Target: a minimum direct gap of 3.39 eV, within 0.20 eV, among 10 crystals of space group I-42d. Candidates are calculated sequentially with optB88-vdW in CP2K. Earlier calculations give the following values of mean nearest-neighbour distance for the candidates.

| candidate | mean nearest-neighbour distance (Å) |
|---|---|
| GaAlP2 | 2.3809 |
| SiO2 | 1.6280 |
| LiGaS2 | 2.3424 |
| LiAlSe2 | 2.4471 |
| GaAlAs2 | 2.4864 |
| LiAlS2 | 2.3069 |
| AgGaS2 | 2.3853 |
| LiAlO2 | 1.8298 |
| SiS2 | 2.1538 |
| LiAlTe2 | 2.6756 |

In earlier results for crystals of space group I-42d, crystals whose mean nearest-neighbour distance is larger mostly have a minimum direct gap that is smaller. This trend steers the search.

For the first candidate, SiO2, the result is 6.56 eV. The result lies above the target. We therefore move to a larger mean nearest-neighbour distance and try SiS2 (2.1538 Å), which gives 3.27 eV. As this falls within the tolerance, the search ends with this crystal after two runs.